## Which shear strain between [100] and [001] gives Cr2In (I4/mmm) the wanted mean nearest-neighbour distance

At which shear strain between [100] and [001] does the mean nearest-neighbour distance of Cr2In (I4/mmm) reach 2.4934 Å, within 0.0030 Å? We answer this with PBEsol calculations in GPAW. Runs are possible only at 0, +1.8, +3.6 and +5.4 %, so the answer is limited to these settings.

At +5.4 %, the first result is 2.4587 Å. Run one was made at the edge of the available settings. Its value was too low, which leaves settings on one side only. Setting +3.6 % comes next and gives 2.4764 Å. A straight line through the last two runs reaches the target at about +1.9 %. The nearest available setting is +1.8 %, which gives 2.4949 Å. The result is close enough to 2.4934 Å, and no further runs are needed.